For CaF2 (fluorite), the biaxial strain in the (001) plane is sought at which the minimum direct gap equals 7.7 eV within 0.1 eV. The search uses r2SCAN as implemented in VASP 6.6.1. Calculations can be run only at the following settings: 0, +1.5, +3 and +4.5 %.

A first calculation at 0 % returns 8.2 eV.
Next is +1.5 %, which gives 8.0 eV. It was chosen because the first run, at an extreme of the range, gave a value above the target, so only one side of the range was left to search.
Continuing in the same direction, since the last step did not go far enough, a run at +4.5 % gives 7.5 eV.
Fitting a straight line to the last two results puts the target at roughly +3.3 %. The closest setting that can be used is +3 %, and it gives 7.7 eV.
This falls within tolerance, so the search is complete after four runs.